Among 11 crystals of space group C2/m, we search for one with a shear modulus of 131.92 GPa, within 6.00 GPa, calculating each candidate in turn with PET-OMAD-S in UPET 0.3.1. The table below shows the formation energy of every candidate, taken from earlier calculations.

<table>
<tr><th>candidate</th><th>formation energy (eV/atom)</th></tr>
<tr><td>HfMo3N4</td><td>-0.857</td></tr>
<tr><td>Sc4InN5</td><td>-1.626</td></tr>
<tr><td>ZrTa3C4</td><td>-0.795</td></tr>
<tr><td>NaTlSb2Te4</td><td>-0.317</td></tr>
<tr><td>Pt2RhTe6</td><td>-0.393</td></tr>
<tr><td>W2Mo5</td><td>-0.002</td></tr>
<tr><td>Zr6C5</td><td>-0.922</td></tr>
<tr><td>GeSn2Te2Se2</td><td>-0.224</td></tr>
<tr><td>SrCa5</td><td>0.009</td></tr>
<tr><td>InCdS2Br</td><td>-0.688</td></tr>
<tr><td>ZrTiC2</td><td>-0.861</td></tr>
</table>

Earlier data on crystals of space group C2/m suggest that the formation energy and the shear modulus move apart: a higher formation energy mostly comes with a lower shear modulus. The choice of candidates follows this.

1. The first candidate is GeSn2Te2Se2, and its shear modulus comes out at 16.34 GPa.
2. Too low. We turn to Zr6C5, whose formation energy is lower at -0.922 eV/atom, and obtain 127.57 GPa.

The result meets the target of 131.92 GPa, so this crystal is the answer.